### Finding the strain along [010] under uniaxial stress that gives Ni4Pt2Si3 (Amm2) the wanted mean nearest-neighbour distance

At which strain along [010] under uniaxial stress does the mean nearest-neighbour distance of Ni4Pt2Si3 (Amm2) reach 2.3401 Å, within 0.0004 Å? We answer this with calculations using MACE-MPA-0 in MACE 0.3.16. One practical point before we go on: calculations can be done only at -0.5, 0, +0.5 and +1 %.

For a start, we try 0 %, which gives 2.3364 Å.

Our result is too low, so we need to move the setting. We know that stretching a crystal usually moves its atoms apart. That points us to +0.5 %, which gives 2.3400 Å.

We have hit the target of 2.3401 Å closely enough, so no more runs are needed. In total the search took two runs.